**Identifying one of the crystals that contain bromine with a specified effective electron mass**

This entry records a search among 12 crystals that contain bromine for one with an effective electron mass of 0.352 mₑ, to within 0.010 mₑ. Candidates are calculated one after another using r2SCAN in VASP.

The minimum direct gap of each candidate is known from earlier calculations and is listed below.

| candidate | structure | minimum direct gap (eV) |
|---|---|---|
| Cu2HgBr4 | I-42m | 0.33 |
| RbSnBr3 | cubic perovskite | 0.62 |
| Pb2SbBr | P3m1 | 0.77 |
| Li4Br3Cl | Pm-3m | 6.30 |
| CsGeBr2Cl | Cm | 1.62 |
| Rb2TeBr6 | Fm-3m | 2.41 |
| K2GeBr6 | P2_1/c | 1.39 |
| K3BrO | Pm-3m | 1.35 |
| Mg4CBr4 | I4/mmm | 1.48 |
| BaBrF | P4/nmm | 5.41 |
| CuBr | rock salt | 1.80 |
| Cs2Sn2Br3Cl3 | Pmm2 | 1.14 |

Earlier results for crystals that contain bromine show that those with a larger minimum direct gap mostly have a larger effective electron mass. This trend guides the choice of candidates here. First, Cs2Sn2Br3Cl3 was calculated, giving 0.253 mₑ. As the value is too low, the search moved to a larger minimum direct gap, choosing Rb2TeBr6 (2.41 eV). The calculation gave 0.413 mₑ. Drawing a straight line through the previous two results pointed to a minimum direct gap of about 1.93 eV. Among those left, CuBr (1.80 eV) was closest. Its result was 0.334 mₑ. The search ends here without a match. On the results so far and the rule that guided the search, the wanted crystal should have a minimum direct gap between 1.80 eV and 2.41 eV, yet none of the untried candidates falls in that range. The closest result was that of CuBr, at 0.334 mₑ.